Tuning the Young's modulus of GaSb (zinc blende) through the share of Ga replaced by In

To find the share of Ga replaced by In at which GaSb (zinc blende) attains a Young's modulus of 51.07 GPa, within 1.00 GPa, we performed a series of PBEsol calculations with VASP 6.6.1. Since runs are possible only at 0, 25, 50, 75 and 100 %, the answer is restricted to these values.

At 25 %, the initial run gives 65.45 GPa. This value is too high, and since a single run does not show in which direction to proceed, a second calculation was performed at 0 %, giving 73.51 GPa. The straight line defined by the last two results crosses the target at approximately 70 %, so the next run was made at 75 %, the nearest available setting. It yields 55.26 GPa. From a linear estimate through the previous two runs, the target should lie at about 92 %. The closest setting that can be used is 100 %, and it gives 51.44 GPa. This is close enough to the target of 51.07 GPa to fall within the tolerance, which ended the search.